The aim is to find, among 11 crystals that contain copper, one with a Fermi velocity of 3.31 ×10⁵ m/s, within a tolerance of 0.40 ×10⁵ m/s. The calculations use PBEsol+D3(BJ) in GPAW 26.7.0 and are done one candidate at a time. The atomic positions and cell shapes were taken from a prior relaxation with PBE.

The following table lists the known mean atomic mass of each candidate.

| candidate | structure | mean atomic mass (u) |
|---|---|---|
| MgCuSbBr | P4/mmm | 72.38 |
| CuO | P4_2/mmc | 39.77 |
| Cu2BiSb | P-6m2 | 114.46 |
| ZnCu | CsCl type | 64.46 |
| LiCu3 | I4/mmm | 49.39 |
| Zn2CuAu | Heusler | 97.82 |
| CuAu | WC type | 130.26 |
| MgCuAsBr | P4/mmm | 60.67 |
| MgCuPBr | P4/mmm | 49.68 |
| MgCuBiBr | P4/mmm | 94.18 |
| CuS | P4_2/mmc | 47.80 |

For crystals that contain copper, earlier results suggest that a higher mean atomic mass usually comes with a higher Fermi velocity, and the search follows this.

For the first candidate, CuAu, the Fermi velocity comes out as 12.97 ×10⁵ m/s. The result lies above the target, so the search moves to a lower mean atomic mass. MgCuAsBr, at 60.67 u, gives 4.46 ×10⁵ m/s. A linear estimate from the last two results points to a mean atomic mass of about 51.27 u. The closest candidate left is MgCuPBr, at 49.68 u. It gives 4.18 ×10⁵ m/s. Since the result exceeds the target, the next choice is CuO, whose mean atomic mass of 39.77 u is lower. It yields 3.03 ×10⁵ m/s. That matches the target of 3.31 ×10⁵ m/s, so this crystal is the one sought.